The aim is to find the strain along [0001] under uniaxial stress at which GaInBP3 (P3m1) has a c-axis lattice thermal conductivity at 300 K of 7.3 W/(m K) (tolerance 0.1 W/(m K)). Calculations were run with PBEsol in VASP. The available settings are limited to -3, -2, -1 and 0 %.

Run 1 is at -2 % and gives 6.3 W/(m K). Being too low, the first result leaves the direction open. A second run at -1 % returns 7.4 W/(m K).

This is within the tolerance of the target, so the search ends here. Between the runs, an interpolated estimate for exactly 7.3 W/(m K) is -1.09 %.